At which strain along [11-20] under uniaxial stress does the volume per atom of LaY2ScO6 (R3) come to 14.53 Å³? The tolerance is 0.01 Å³. Runs are done with MACE-MPA-0 in MACE 0.3.16. The choice is limited to -2, -1, 0, +1 and +2 %. Runs at other settings are not possible.

Starting point: +1 %. Result: 14.67 Å³. The value so far is too high. It is known that stretching a crystal usually gives it more volume. So the next setting is 0 %. It gives 14.62 Å³.

By a straight line through the last two results, the target lies near −1.8 %. −2 % is the closest setting available. It yields 14.53 Å³. The value is within the tolerance. The target was 14.53 Å³. Runs made: three runs.